Search among 11 crystals that contain tantalum for a formation energy of -0.686 eV/atom, tolerance 0.050 eV/atom. Method: r2SCAN in the unnamed plane-wave code, one candidate per run.

From earlier calculations, the mean nearest-neighbour distance of every candidate is known. It is listed below.

```
candidate,structure,mean nearest-neighbour distance (Å)
ZrTiTa2W2,Pmna,2.746
TiTaNb2C4,P4/mmm,2.221
TaAlCuAg,P4mm,2.641
TiTaAlRh,P4mm,2.736
Ta2Al3Ir,P6_3/mmc,2.629
TaIr3,Cu3Au type,2.756
Ta2AlCN2,Pm,2.072
TaGaO4,I4_1/amd,1.839
Ta2VN3,P-6,2.049
Ta5B6,Cmmm,2.092
TaNbN2,Pc,2.211
```

Earlier results for crystals that contain tantalum show that a larger mean nearest-neighbour distance mostly goes with a higher formation energy. This guides the choice.

We start with TiTaNb2C4. Result: -0.826 eV/atom.

Below target. Next candidate: TaAlCuAg, whose mean nearest-neighbour distance is larger at 2.641 Å. Result: -0.067 eV/atom.

Above target. Next candidate: Ta2Al3Ir, whose mean nearest-neighbour distance is smaller at 2.629 Å. Result: -0.652 eV/atom.

This is the crystal that was looked for. The search ends after three runs.